### Ionisation energy of films that contain oxygen: screening for a target value

A crystal with an ionisation energy of 7.264 eV (tolerance 0.100 eV) is sought among 13 films that contain oxygen. Each candidate is calculated in turn, using AM05 in SIESTA. Geometries: relaxed earlier with PBE. The band gap of each candidate, taken from earlier calculations, is listed below.

```
candidate       crystal structure    film  band gap (eV)
LuNbO4(001)                  P2/c  10.5 Å          3.140
Al2O3(0001)                  R-3c   6.6 Å          5.013
Li2PdO2(010)                 Immm   5.7 Å          0.864
MgZnO2(100)                  C2/m   6.4 Å          2.280
Ba2LaNbO6(010)               C2/m   6.1 Å          2.802
Al4GeO8(001)                 C2/m   7.6 Å          1.537
SiO2(110)                     I-4   6.3 Å          3.540
HfO2(010)                  P2_1/c   5.2 Å          2.374
NaAlO2(010)                Pna2_1   3.5 Å          2.737
AlAuO2(11-20)            P6_3/mmc   5.9 Å          1.204
MgO(110)              zinc blende   4.9 Å          2.539
ZrO2(100)                  Pca2_1   8.0 Å          3.647
ZnSiO3(100)                  C2/m  17.8 Å          1.343
```

Earlier results for films that contain oxygen show that those with a larger band gap mostly have a higher ionisation energy. This trend, which holds for films that contain oxygen, was used to guide the choice. The search begins with SiO2(110), which gives 8.165 eV. Too high. Next is Ba2LaNbO6(010), whose band gap is smaller (2.802 eV). Result: 4.299 eV. The target corresponds, by a straight line through the two latest results, to a band gap of about 3.368 eV. LuNbO4(001) is closest at 3.140 eV. It gives 7.155 eV. Search closed without a match. From the results so far and the rule used to guide the search, the wanted crystal is expected to have a band gap between 3.140 eV and 3.540 eV, but none of the untried candidates falls in that range. The closest result was obtained for LuNbO4(001), at 7.155 eV. Runs made: three runs.